### HfSe2 (CdI2 type): finding the number of layers that gives the wanted band gap

We want the band gap of HfSe2 (CdI2 type) to be 0.88 eV, give or take 0.01 eV. The setting we change is the number of layers. Each run is an r2SCAN+rVV10 calculation in the unnamed code. Keep the available settings in mind. They are 1, 2, 3 and 4 layers, and nothing in between.

At 4 layers, the first run gives 0.83 eV.

The first run sat at one end of the settings, and the value was too low. There is nowhere to go but the other way. So the next run uses 2 layers, which gives 0.88 eV. This is close enough to the target of 0.88 eV, and we stop after two runs.